# The minimum direct gap of crystals of four elements: finding a suitable crystal

Which of 11 crystals of four elements has a minimum direct gap of 3.397 eV, within 0.100 eV? To answer this, we calculate the minimum direct gap of one candidate after another with optB86b-vdW in VASP. Earlier work has established the mean nearest-neighbour distance of all candidates. The values are as follows.

```
candidate  structure  mean nearest-neighbour distance (Å)
Ba2HfGeO6     P4/mmm                                 2.15
GaBPN          P-6m2                                 1.85
LiAgB2O4         I-4                                 1.68
Hf2SiGeO8       Cmm2                                 1.88
W2TeSe2S        P3m1                                 2.54
LiAgB2S4         I-4                                 2.08
LiAgB2Se4        I-4                                 2.22
NaCSN            R3m                                 1.64
GaBSbAs          R3m                                 2.24
LiAgB2Te4        I-4                                 2.41
AlBSbP          P3m1                                 2.17
```

Since earlier results for crystals of four elements show that a larger mean nearest-neighbour distance mostly accompanies a smaller minimum direct gap, we let the mean nearest-neighbour distance guide the choice.

The first calculation, for LiAgB2S4, yields a minimum direct gap of 2.532 eV. The value lies below the target, which points to a crystal with a smaller mean nearest-neighbour distance. For GaBPN, with 1.85 Å, the result is 0.881 eV. The result for GaBPN has moved away from the target, contrary to the rule of thumb. Evidently the mean nearest-neighbour distance is not all that determines the outcome. The search continues. As the result is too low, we proceed to NaCSN, whose mean nearest-neighbour distance of 1.64 Å is smaller. The calculation gives 4.195 eV. From a linear estimate based on the last two results, the target should lie at a mean nearest-neighbour distance of about 1.69 Å. The nearest candidate left is LiAgB2O4 (1.68 Å), which gives 3.404 eV. The value is within the tolerance of the target, and this crystal is the one sought.